Among 12 crystals that contain lead, a crystal with a shear modulus within 3 GPa of 32 GPa is sought. Each candidate is calculated in turn with MACE-MPA-0, using MACE 0.3.16.

Values of the mean nearest-neighbour distance for all candidates were available from earlier calculations and are collected below.

```
candidate              mean nearest-neighbour distance (Å)
CdPb4Te5 (C2/m)                                      3.187
GeSn2Pb3 (Cm)                                        2.780
BaSrHfPbO6 (P4_2/mmc)                                2.269
Ti2SnPbO6 (Fm-3m)                                    2.143
TiSnPb2O6 (Pmm2)                                     2.068
Si9Pb (I-4m2)                                        2.403
Sc2SnPbO6 (R-3)                                      2.118
ZnPbAsP (P3m1)                                       2.530
SiSn2Pb (P2_1/m)                                     2.636
SrGe2PbO6 (P4/mmm)                                   2.102
HfNbPb2O6 (P4mm)                                     2.116
SrMnPb2 (I4/mmm)                                     3.110
```

Earlier results for crystals that contain lead show that those with a larger mean nearest-neighbour distance mostly have a lower shear modulus. This trend guides the choice of candidates.

The first candidate is SiSn2Pb, with a shear modulus of 9 GPa. Below the target, the search moves to a smaller mean nearest-neighbour distance and takes Si9Pb (2.403 Å). This gives 33 GPa. This crystal satisfies the tolerance and is the one looked for, and the search concludes after two runs.